To identify the pressure giving a transverse speed of sound of 5.70 km/s (tolerance 0.02 km/s) for FeS2 (Pa-3), we performed PBEsol calculations in VASP at several settings. Runs are available at 0, 5, 10, 15 and 20 GPa and at no other settings.

We began at 0 GPa, which yields 5.37 km/s. Since the first run was made at an extreme setting and the value obtained was too low, the remaining settings all lie on one side. Of these, 5 GPa is the next, and it gives 5.47 km/s. From the last two runs, a linear estimate puts the target at approximately 16.5 GPa. At 15 GPa, the closest available setting, the value is 5.64 km/s. The last two values, joined by a straight line, point to about 18.5 GPa. Since 20 GPa is the closest available setting, it was used next and gives 5.70 km/s. This meets the target within the tolerance, and the search is therefore complete.